In search of the right biaxial strain in the (0001) plane: the volume per atom of Al3Cu3Ir2 (P3m1)

Calculations with PBEsol, performed in Quantum ESPRESSO 7.5, are used to locate the biaxial strain in the (0001) plane at which Al3Cu3Ir2 (P3m1) has a volume per atom of 14.244 Å³, within 0.020 Å³. Calculations are available only at the following settings: 0, +0.5, +1 and +1.5 %.

A first calculation at 0 % yields 14.129 Å³.

It is well established that stretching a crystal usually gives it more volume. As the current result was too low, the setting +0.5 % was the sensible next choice, and it returned 14.240 Å³. This meets the target within the tolerance, and two runs were needed in all.